Which of 13 crystals that contain oxygen has a Young's modulus of 110 GPa, within 5 GPa? We answer this by calculating the Young's modulus of one candidate after another with MACE-MPA-0 in MACE 0.3.16.

Earlier calculations give the formation energy for every candidate, as listed in the following table.

| candidate | structure | formation energy (eV/atom) |
|---|---|---|
| Mg2TiSiO6 | Cm | -2.87 |
| NbAlO4 | Pmn2_1 | -2.77 |
| LiInO | P4/mmm | -1.23 |
| LiTaO3 | Cmcm | -2.71 |
| AlIn3Cu4O8 | P2/m | -1.46 |
| Sc2O3 | Pnma | -3.53 |
| Y2O3 | Ia-3 | -3.71 |
| CaZnCu4O6 | Pmm2 | -1.20 |
| Cu3AuO2 | R-3m | -0.38 |
| TiRu3O8 | C2/m | -1.61 |
| Mg2ZnCdO4 | Amm2 | -2.02 |
| MgBi2O6 | Cmmm | -1.37 |
| Mg2Zn3O5 | Cm | -2.04 |

Earlier results for crystals that contain oxygen show that those with a higher formation energy mostly have a lower Young's modulus. This guides the choice of candidates. We start with Mg2TiSiO6, which gives 150 GPa. To lower the result, we select Mg2Zn3O5, with a higher formation energy of -2.04 eV/atom. Its value is 120 GPa. A straight line through the last two results puts the target at a formation energy of about -1.76 eV/atom. Of the remaining candidates, TiRu3O8 comes nearest (-1.61 eV/atom), and it gives 175 GPa. With TiRu3O8, the result departs further from the target, contrary to expectation. Factors other than the formation energy therefore matter, and we continue. Since the result exceeds the target, the next candidate has a higher formation energy. This is Cu3AuO2 (-0.38 eV/atom), which gives 13 GPa. From the last two results, a linear estimate suggests a formation energy of about -1.12 eV/atom. Among the remaining crystals, CaZnCu4O6 (-1.20 eV/atom) is closest, and its value is 79 GPa. Linear estimation from the last two results points to a formation energy of about -1.59 eV/atom. We take AlIn3Cu4O8, whose formation energy of -1.46 eV/atom is the closest available, and obtain 111 GPa. AlIn3Cu4O8 gives 111 GPa, which meets the target, and the search ends.